At what thickness of a film with (010) faces does the density of states near the Fermi level of TaNbAl6 (C2/m) come to 0.577 states/eV per atom, within 0.030 states/eV per atom? Calculations with PBEsol in VASP 6.6.1 answer this. The available settings are limited to 3.8, 5.7, 7.7 and 9.6 Å.

Starting at 9.6 Å, the result is 0.444 states/eV per atom.
The value from the first run, made at one end of the range of settings, is too low. The remaining candidates all lie on one side of it. Taking 5.7 Å next, we get 0.691 states/eV per atom.
The target lies between the results at 5.7 Å and 9.6 Å, so we try 7.7 Å, which lies between them. It gives 0.575 states/eV per atom.
That is within the tolerance, so the search ends here.